We screen 15 films with (11-20) faces for a surface energy of 1.24 J/m², allowing 0.09 J/m², with sequential PBE calculations in VASP 6.6.1. The table below gives the mean nearest-neighbour distance of every candidate from earlier calculations.

| candidate | crystal structure | film | mean nearest-neighbour distance (Å) |
|---|---|---|---|
| TiAl(11-20) | WC type | 5.8 Å | 2.7101 |
| MgCd2Te2Se(11-20) | P3m1 | 9.1 Å | 2.6931 |
| Sc3InN4(11-20) | R-3m | 6.5 Å | 2.1018 |
| MnNiTeSe(11-20) | P3m1 | 5.8 Å | 2.4369 |
| HfTaN2(11-20) | P-6m2 | 7.6 Å | 2.1214 |
| Mg2Zn2HgTe5(11-20) | R3m | 9.1 Å | 2.7102 |
| Al2Ga2AsP3(11-20) | R3m | 9.8 Å | 2.3737 |
| K2Sn2SbAs(11-20) | P3m1 | 8.7 Å | 2.9594 |
| FeNi(11-20) | WC type | 5.0 Å | 2.4267 |
| Ga4InSb5(11-20) | R3m | 4.5 Å | 2.6678 |
| LiBC(11-20) | P6_3/mmc | 8.2 Å | 1.7512 |
| Al2CO(11-20) | P-6m2 | 5.2 Å | 1.9430 |
| SnPbSeS(11-20) | R3m | 4.3 Å | 2.6951 |
| MgZnCdTe3(11-20) | P3m1 | 6.8 Å | 2.7176 |
| TaWCO(11-20) | P3m1 | 4.5 Å | 1.9667 |

The choice of candidates follows a trend seen in earlier results for films with (11-20) faces. In these, a larger mean nearest-neighbour distance usually comes with a lower surface energy. We start with TaWCO(11-20) and obtain a surface energy of 0.74 J/m². The value falls short of the target. We therefore choose LiBC(11-20), whose mean nearest-neighbour distance is smaller at 1.7512 Å, and obtain 2.73 J/m². A straight line through the last two results puts the target at a mean nearest-neighbour distance of about 1.9126 Å. Of the remaining candidates, Al2CO(11-20) comes closest (1.9430 Å) and gives 1.26 J/m². With this result inside the tolerance, the search identifies this crystal and concludes after three runs.